Searching crystals of three elements for a chosen band gap

One by one, 11 crystals of three elements can be calculated with HSE06@PBE in GPAW 26.7.0. The question is which of them has a band gap of 1.8 eV, within 0.2 eV. The structures themselves come from an earlier relaxation with PBEsol. What is known in advance is the mean atomic mass of each candidate, given in the following table.

| candidate | structure | mean atomic mass (u) |
|---|---|---|
| Li5NbO5 | C2/m | 18.87 |
| MgZn2S3 | P3m1 | 41.87 |
| ZrSi3O8 | C2 | 25.29 |
| AlGa7P8 | P3m1 | 47.68 |
| CaGeN2 | R-3m | 35.18 |
| Ga2HgSe4 | I-4 | 93.70 |
| Li4SeS | R-3m | 23.13 |
| ZnGa2S4 | I-4 | 47.58 |
| KMgAs | P6_3mc | 46.11 |
| BaNaBi | P-62m | 123.10 |
| Y3ClO4 | P4/mmm | 45.77 |

The search is guided by earlier results for crystals of three elements, in which a higher mean atomic mass usually came with a smaller band gap.

For Li5NbO5, the first candidate, the result is 5.1 eV. The result lies above the target. We move to a crystal with a higher mean atomic mass, Ga2HgSe4 (93.70 u), and get 1.8 eV. The value lies within the tolerance, which makes this crystal the answer to the search.